We ask what biaxial strain in the (001) plane brings the strain normal to the plane of InSb (I-4m2) to 0.521 %, allowing a deviation of 0.080 %. The answer is sought through calculations with PET-OMAD-S in UPET 0.3.1. Only the settings -1, -0.5, +0.5 and +1 % are open to calculation, which means that the value in question has to be located within this fixed set.

A first calculation at +1 % yields -0.641 %. It is known that a crystal that is stretched in a plane usually gets thinner across it. With the current value too low, this fixes the side on which the search must continue, and the run with -0.5 % returned 0.358 %. Since the last step moved towards the target without reaching it, the setting is carried on to -1 %, which yields 0.739 %. No available setting gives a result within the tolerance. The target 0.521 % falls between the results for the neighbouring settings -1 % and -0.5 %, yet both remain too far from it. Of these, -0.5 % comes closest, at 0.358 %. Interpolating linearly between them, the target would be reached near -0.71 %.